Using VASP with r2SCAN, we search for the biaxial strain in the (0001) plane at which In6Au2Sn (P-3m1) has a mean nearest-neighbour distance of 2.8856 Å, to within 0.0004 Å. Runs can be done at -2.4, -1.2, 0, +1.2 and +2.4 %, but not at any setting in between or beyond.

A first calculation at -2.4 % yields 2.8678 Å. The value we have is too low, and we know that stretching a crystal usually moves its atoms apart. That points us to 0 %. This run gives 2.8829 Å. That moved in the right direction without getting there, so we go on to +1.2 % and get 2.8847 Å.

The last step went the right way but not far enough, so the next run is at +2.4 %, further on. It gives 2.8858 Å. This lies within the tolerance, and we stop here after four runs. Interpolation between the runs places exactly 2.8856 Å at about +2.18 %.